**Setting the density of Cu2PbPN (P4/mmm) through the choice of pressure**

Task: find the pressure at which Cu2PbPN (P4/mmm) has a density of 8.47 g/cm³ ± 0.02 g/cm³, using WC in SIESTA. Calculations are limited to the settings 0, 2, 4 and 6 GPa.

At 0 GPa, the first result is 8.04 g/cm³.

So far the result is too low, and pressure raises the density. The search therefore moves to 2 GPa and obtains 8.19 g/cm³.

The linear estimate from the last two runs is about 5.7 GPa, so the next run is at 6 GPa, the closest available setting: 8.47 g/cm³.

That meets the target 8.47 g/cm³ within the tolerance. Search complete after three runs.